Sought is the crystal among 14 crystals that contain indium with a maximum zone-centre phonon frequency without LO shift of 315 cm⁻¹, within 30 cm⁻¹. The maximum zone-centre phonon frequency without LO shift is calculated one candidate at a time with SevenNet-0 in SevenNet 0.13.0.

The mean atomic mass, already known for each candidate, is listed below.

```
candidate    structure  mean atomic mass (u)
GaInTe3       P6_3/mmc                   113
InAuTeSe           R3m                   130
CaInAsO         P6_3mc                    61
InCo2Ni         I4/mmm                    73
In2SiGeO7           Pm                    40
AlInSbAs          P3m1                    85
Al2InB3N6         P3m1                    24
InNi2CuBi         P3m1                   101
InP        zinc blende                    73
ZnInNiP           P3m1                    67
YSc2InO6            Cm                    39
GaIn2As3          Imm2                    87
Li7InO4           C2/m                    19
AlInO3              Cc                    38
```

The choice is guided by a trend seen in earlier results for crystals that contain indium: as the mean atomic mass rises, the maximum zone-centre phonon frequency without LO shift mostly falls.

AlInO3 is calculated first, giving 769 cm⁻¹. Since the value is too high, AlInSbAs is calculated next for its higher mean atomic mass of 85 u. The result is 301 cm⁻¹. With two runs made in total, this crystal is identified as the one sought.